### Control of the biaxial strain in the (001) plane to set the volume per atom of Si2Ge (C2/c)

The target is a volume per atom of 20.2 Å³ ± 0.1 Å³ for Si2Ge (C2/c). The biaxial strain in the (001) plane is varied and each setting is evaluated with Tersoff in LAMMPS. Calculations are available only at the following settings: -3.6, -2.4, -1.2 and 0 %.

The first run, at 0 %, gives 20.9 Å³. It is known that stretching a crystal usually gives it more volume. As the value so far is too high, the search moves to -2.4 %, which gives 20.1 Å³. This agrees with the target within the tolerance. The search ends after two runs. Interpolation between runs gives exactly 20.2 Å³ at about -2.10 %.